## Search for a target maximum zone-centre phonon frequency without LO shift among crystals of space group C2

Using PET-MAD-S 1.6 in UPET, the maximum zone-centre phonon frequency without LO shift of 11 crystals of space group C2 is calculated one candidate at a time until one lies within 20.00 cm⁻¹ of 424.24 cm⁻¹.

The following table gives each candidate with its volume per atom, taken from earlier calculations.

| candidate | volume per atom (Å³) |
|---|---|
| In4N3F3 | 14.0 |
| Al4N3F3 | 9.7 |
| Au4Br3N3 | 20.4 |
| TiTaSi3Ge | 14.5 |
| Nb4AsP3 | 16.4 |
| Cd2Si2Sb3P | 27.7 |
| Cu2NCl | 14.3 |
| Ga4N3F3 | 10.7 |
| Ga2AsP | 21.5 |
| HfMoO5 | 12.3 |
| Sc2In2P3F3 | 20.4 |

Among crystals of space group C2, a larger volume per atom has mostly gone with a lower maximum zone-centre phonon frequency without LO shift in earlier results, and the search uses this as a guide.

1. Starting with Al4N3F3, the result is 852.23 cm⁻¹.
2. The result exceeds the target. The next candidate therefore has a larger volume per atom: Au4Br3N3 (20.4 Å³), which gives 575.86 cm⁻¹.
3. From a straight line through the two latest results, the target corresponds to a volume per atom of roughly 26.3 Å³. Among the remaining crystals, Cd2Si2Sb3P (27.7 Å³) is closest. Its result is 430.55 cm⁻¹.

The crystal matches the target value 424.24 cm⁻¹ within the tolerance, which ends the search.